The aim here is to find the share of Te replaced by Se at which Bi2Sb2Te5S (Pm) has a volume per atom of 29.82 Å³ to within 0.20 Å³. We address this with PBE+D3(BJ) in VASP. Runs are available at 0, 40, 60, 80 and 100 % and at no other settings.

A first run at 0 % returns 31.24 Å³. Because the first run was already at a limit of the range and came out too high, the remaining choices all fall on one side. 60 % was next in line and produced 28.75 Å³. Following a straight line through the two most recent runs, we expect the target around 34 %. At 40 %, the nearest available setting, we obtain 29.73 Å³. The result falls within the tolerance, so this setting is the one we keep.